Which of 13 crystals that contain aluminium has an effective electron mass of 0.13 mₑ, within 0.02 mₑ? We calculate the effective electron mass with LDA in VASP, one candidate at a time. The following table collects the band gap of the candidates, as earlier calculations give it.

```
candidate           band gap (eV)
AlIn3O6 (R-3)                1.86
Lu2AlGaO6 (C2/m)             3.81
InAlN2 (Cm)                  1.34
Al2AsP (P-4m2)               1.10
YAl5N6 (P4/mmm)              0.36
AlGaBN3 (P3m1)               2.87
AlAs (wurtzite)              1.63
TaAlSi2O8 (I-4m2)            3.89
Al3In2As5 (R3m)              0.57
Al2In2As3P (Pm)              0.74
Al3GaSb4 (P-4m2)             0.79
Al3Ga3As2P4 (Pmm2)           1.18
MgHfAl2O6 (R32)              3.86
```

To choose among the candidates, the search uses what earlier results show for crystals that contain aluminium, namely that a larger band gap mostly comes with a larger effective electron mass.

A first calculation for AlAs yields 0.30 mₑ.

Since the value is too high, we choose Al3GaSb4, with a smaller band gap of 0.79 eV. The calculation gives 0.14 mₑ.

This crystal is therefore the one the search looks for.